To find a mean nearest-neighbour distance of 2.69 Å within 0.04 Å among 15 crystals of three elements, we calculated the candidates one at a time with PBEsol in VASP 6.6.1. Here is the mean atomic mass of every candidate, known beforehand:

| candidate | mean atomic mass (u) |
|---|---|
| AlBiO3 (R3) | 57 |
| Ba2AsCl (R-3m) | 96 |
| Sc5AlN6 (R32) | 28 |
| PrCrS3 (cubic perovskite) | 58 |
| HfTi7O16 (P1) | 32 |
| NaAgCl2 (P3m1) | 50 |
| LaGdP12 (Fm-3m) | 48 |
| Ga3InN4 (Pm-3m) | 48 |
| ZrTaCu (I4mm) | 112 |
| LaCeH4 (R-3m) | 47 |
| Cr3GaO (Pm-3m) | 48 |
| ScAl2N3 (Cmc2_1) | 23 |
| Ta3VN5 (Cm) | 74 |
| MgTaN2 (P4/mmm) | 58 |
| MoS2O9 (P-3m1) | 25 |

Among crystals of three elements, a higher mean atomic mass has mostly gone with a larger mean nearest-neighbour distance in earlier results, and the search uses that as a guide.

1. A first calculation for MoS2O9 gives a mean nearest-neighbour distance of 1.65 Å.
2. Too low. We move to a higher mean atomic mass and try Ba2AsCl (96 u), which gives 3.24 Å.
3. Drawing a straight line through the last two points, the target should sit near a mean atomic mass of 71 u. Ta3VN5 is nearest among those left, with 74 u, and comes out at 2.06 Å.

No match this time. For the target (2.69 Å), the results and the selection rule point to a mean atomic mass somewhere between 74 u and 96 u, and none of the candidates left to try lies there. Closest so far: Ba2AsCl, with 3.24 Å.